To find which of 12 palladium-doped crystals that contain oxygen comes within 0.40 eV of a substitution energy of 4.31 eV, I ran r2SCAN in the unnamed code for one candidate at a time.

For each candidate, the distance to the site's neighbours is known from previous calculations:

```
candidate  crystal structure                      defect  mean distance to neighbours (Å)
SrTiO3                I4/mcm  Pd-doped, cell of 40 atoms                            1.983
Ag2O3                   Fdd2  Pd-doped, cell of 30 atoms                            1.992
ZnO              zinc blende  Pd-doped, cell of 32 atoms                            2.153
SiO2                P4_12_12  Pd-doped, cell of 24 atoms                            1.908
LiNbO3                   R3c  Pd-doped, cell of 70 atoms                            2.312
ZrO2                P4_2/nmc  Pd-doped, cell of 48 atoms                            2.015
Ta2O5                   Cmmm  Pd-doped, cell of 28 atoms                            1.963
Cu2O                   Pn-3m  Pd-doped, cell of 48 atoms                            2.042
RuO2                P4_2/mnm  Pd-doped, cell of 24 atoms                            2.038
TiO2                I4_1/amd  Pd-doped, cell of 30 atoms                            1.982
In2O3                   R-3c  Pd-doped, cell of 30 atoms                            2.131
LaAlO3                  R-3c  Pd-doped, cell of 40 atoms                            2.052
```

Among palladium-doped crystals that contain oxygen, a larger distance to the site's neighbours has mostly gone with a lower substitution energy in earlier results. That guided the choice here. I started with Pd-doped LaAlO3. Its substitution energy comes out as 8.77 eV. The value is too high, so a larger distance to the site's neighbours is needed. Pd-doped ZnO, at 2.153 Å, gives 4.52 eV. This crystal is the one being sought, so the search ends after two runs.